Searching crystals of space group C2 for a chosen band gap

Which of 13 crystals of space group C2 has a band gap of 2.59 eV, within 0.20 eV? We calculate the band gap for one candidate at a time with PBE in SIESTA.

The table below shows the mean nearest-neighbour distance of each candidate, as found in earlier calculations.

| candidate | mean nearest-neighbour distance (Å) |
|---|---|
| Li2AlInW4O16 | 1.889 |
| TiSi2O6 | 1.664 |
| In4SeS5 | 2.617 |
| CdAu10Sn | 2.918 |
| Ti2Cr6CN3 | 1.931 |
| HfSi2O6 | 1.675 |
| Na4SiCS6 | 2.226 |
| NaLi3H8N4 | 1.330 |
| ZrSi2O6 | 1.679 |
| Al3InAs2P2 | 2.442 |
| Sc4N3F3 | 2.081 |
| V2MnCdO7 | 1.808 |
| TaNb3P4 | 2.543 |

A guide for crystals of space group C2: when the mean nearest-neighbour distance is larger, the band gap is mostly smaller. Earlier results show this.

1. Starting with Al3InAs2P2, we obtain 1.65 eV.
2. This lies below the target. We move to a smaller mean nearest-neighbour distance and pick Na4SiCS6 (2.226 Å). It gives 1.40 eV.
3. The rule of thumb failed for Na4SiCS6. Its result is further from the target, so mean nearest-neighbour distance is not the whole story. The search continues. Since the value is too low, the next candidate has a smaller mean nearest-neighbour distance. That is Li2AlInW4O16, with 1.889 Å. Its result is 2.76 eV.

This crystal fits. No further candidate is needed.